The aim was to identify, among 10 crystals that contain gallium, a crystal whose formation energy equals −0.331 eV/atom to within 0.020 eV/atom. Calculations at the PBE+D3(BJ) level were run with GPAW 26.7.0 for one candidate at a time.

The table below gives the mean nearest-neighbour distance of each candidate, as obtained in earlier calculations.

```
candidate          mean nearest-neighbour distance (Å)
GaTlSe2 (P-6m2)                                 2.5938
GaTe (P6_3/mmc)                                 2.5631
GaSbTeSe2 (C2/m)                                2.7085
VGaSe2S2 (Pm)                                   2.3925
GaTlTeSe (P6_3mc)                               2.6570
AlGaSbAs (Pmm2)                                 2.5286
AlGa2P3 (P3m1)                                  2.3689
Ga2SeS (C2/m)                                   2.3905
Al3Ga5Se8 (P3m1)                                2.4682
Ga3Te2Se (C2/m)                                 2.5260
```

Since, for crystals that contain gallium, a larger mean nearest-neighbour distance has mostly been accompanied by a higher formation energy in earlier results, candidates are chosen with this in view. The calculations began with AlGa2P3, whose formation energy came out as −0.456 eV/atom. Since the last result was too low, a candidate with a larger mean nearest-neighbour distance was taken. For Al3Ga5Se8 (2.4682 Å), −0.602 eV/atom was obtained. The result for Al3Ga5Se8 moved away from the target, contrary to the rule of thumb. The mean nearest-neighbour distance is therefore not the only factor, and the search was continued. A result below the target was obtained, so GaTlTeSe was selected, having a larger mean nearest-neighbour distance of 2.6570 Å. The calculation gave −0.205 eV/atom. A linear estimate from the last two results placed the target at a mean nearest-neighbour distance of about 2.5971 Å. The nearest candidate left was GaTlSe2 (2.5938 Å), which gave −0.328 eV/atom. The target of −0.331 eV/atom is thus met within the tolerance, and the search is concluded after four runs.